Searching crystals that contain hafnium for a target shear modulus

The task is to find, among 11 crystals that contain hafnium, a crystal with a shear modulus of 62.5 GPa, to within 2.0 GPa. Each candidate is calculated separately with SevenNet-0 in SevenNet. Known values of the volume per atom from earlier calculations are given for all candidates in the table below.

| candidate | structure | volume per atom (Å³) |
|---|---|---|
| Hf2Ti2MoN5 | R3m | 10.532 |
| ZrHf2NbN4 | P2/m | 11.731 |
| HfTa3O8 | Pmmm | 12.239 |
| ZrHfGe2O8 | Pm | 11.709 |
| ScHfGa4 | Pmmm | 17.718 |
| HfSiO4 | F-43m | 23.321 |
| Hf2Si3Ge | C2 | 16.483 |
| HfZn3AlGa2 | C2/m | 18.344 |
| Hf3Co4Ni2Si6 | F222 | 13.486 |
| Hf2VRu3Si3 | Amm2 | 15.083 |
| ZrHfS2O2 | Cmmm | 17.252 |

Earlier results for crystals that contain hafnium suggest a rule. Those with a larger volume per atom mostly show a lower shear modulus, and this steers the choice. The search begins with Hf2Si3Ge, which gives 50.0 GPa. The result falls short of the target. We pick a crystal with a smaller volume per atom, Hf3Co4Ni2Si6 at 13.486 Å³, and obtain 47.4 GPa. Hf3Co4Ni2Si6 went the wrong way relative to the target. The volume per atom does not tell the whole story, so the search continues. Since the value is below the target, the next choice is Hf2Ti2MoN5, whose volume per atom is smaller at 10.532 Å³. The result is 78.3 GPa. Drawing a straight line through the last two results gives a volume per atom of about 12.042 Å³ for the target. Next, then, is HfTa3O8 (12.239 Å³), with 63.5 GPa. HfTa3O8 meets the target with 63.5 GPa. The search took four runs.